Calculations with PBE+D3 in CP2K are used to identify which of 12 crystals that contain selenium reaches a maximum zone-centre phonon frequency without LO shift of 375 cm⁻¹, within 10 cm⁻¹, by taking the candidates one at a time. Before the search begins, it helps to recall the volume per atom of each candidate, which earlier calculations have already provided. These values are given in the following table.

```
candidate      structure  volume per atom (Å³)
GaInSe2              R3m                 27.54
Li2Se       antifluorite                 17.03
GaInSe2            P-6m2                 27.66
Al2TeSe              R3m                 28.37
In2TeSe              R3m                 33.30
Li4PbSe2I2        P4/mmm                 27.38
BaLi4Se2I2        P4/mmm                 29.55
Cd2TeSe             P3m1                 32.10
In2SeS             P-6m2                 28.55
AsHSe3               R-3                 18.31
SrLi4Se2I2        P4/mmm                 27.50
Sn2TeSeS2           P3m1                 26.32
```

The choice of candidates is guided by what earlier results show for crystals that contain selenium, namely that those with a larger volume per atom mostly have a lower maximum zone-centre phonon frequency without LO shift. For the first candidate, AsHSe3, the maximum zone-centre phonon frequency without LO shift is found to be 798 cm⁻¹. That result is too high, so a crystal with a larger volume per atom comes next: BaLi4Se2I2, whose volume per atom is 29.55 Å³. It gives 374 cm⁻¹. With that, the search is over, since this crystal matches the target within the tolerance after two runs.